## Screening of crystals of space group I-4 for a given band gap

This report covers a search among 10 crystals of space group I-4 for a band gap of 3.033 eV within 0.100 eV. Each candidate is calculated separately with revPBE in SIESTA 5.4.2.

The candidates and their volumes per atom, as obtained in earlier calculations, are listed here.

| candidate | volume per atom (Å³) |
|---|---|
| Cu2ZnSnS4 | 21.4 |
| SnCO4 | 13.4 |
| Ga2CdSe4 | 28.4 |
| SnSiO4 | 18.1 |
| GeSnO4 | 19.7 |
| In2CdSe4 | 31.8 |
| Si5GeN8 | 10.2 |
| GaInCdSe4 | 29.8 |
| ZrHfGe2O8 | 10.9 |
| ZrZnCu2S4 | 21.2 |

Guiding rule, from earlier results for crystals of space group I-4: the volume per atom and the band gap mostly move in opposite directions, so a larger volume per atom points to a smaller band gap.

1. Starting with In2CdSe4, the calculated band gap is 1.036 eV.
2. Since the result is below target, SnSiO4 is chosen for its smaller volume per atom of 18.1 Å³. It gives 3.037 eV.

SnSiO4 meets the target with 3.037 eV, after two runs.